## Tuning the volume per atom of K2Te (antifluorite) through the strain along [001] under uniaxial stress

Calculations with PET-OMat-S+D3(BJ) in UPET are used to find the strain along [001] under uniaxial stress at which the volume per atom of K2Te (antifluorite) comes to 43.85 Å³, within 0.03 Å³. The available runs cover -1, 0, +1 and +2 % and nothing in between.

We start at 0 % and obtain 44.05 Å³. The value so far is too high. Since stretching a crystal usually gives it more volume, the next setting to try is −1 %, which gives 43.85 Å³. This result falls inside the tolerance, and the search stops here.